### The search for a specified electron affinity among films that contain selenium

Using r2SCAN+D3(BJ) in VASP 6.6.1, we calculate the electron affinity of one candidate after another from 11 films that contain selenium until one comes within 0.05 eV of 3.05 eV. The calculations use structures that had previously been relaxed with PBE. The table below lists the band gap of each candidate, taken from earlier calculations.

```
candidate          crystal structure                     film  band gap (eV)
Bi2Sb2Te3Se3(010)                 Cm                    8.4 Å          1.323
HgCdSe2(11-20)                     –   9 Å, Se at the surface          1.349
CdHg4Se5(100)                  I-4m2                    4.4 Å          1.453
BiSb3Te5Se(010)                   Cm                    6.4 Å          0.285
CdHgTeSe(11-20)                    –   9 Å, Te at the surface          1.464
Mg2SeS(11-20)                   P3m1                   12.5 Å          3.620
GeSe2(110)                     I-42d                   12.9 Å          1.706
Ge5Se4O6(0001)                     –  10 Å, Se at the surface          0.172
MgCd4Se5(11-20)                  R3m                    8.7 Å          1.951
CdHgSeS(11-20)                     –    9 Å, S at the surface          1.420
In2SeS2(100)                      C2                   14.8 Å          0.863
```

The choice is guided by earlier results for films that contain selenium, in which those with a larger band gap mostly have a smaller electron affinity.

1. The first candidate is Bi2Sb2Te3Se3(010), whose electron affinity comes out as 4.09 eV.
2. Since the value exceeds the target, the next candidate should have a larger band gap. This is Mg2SeS(11-20), at 3.620 eV, which yields 3.03 eV.

This crystal meets the requirement, and the search is complete.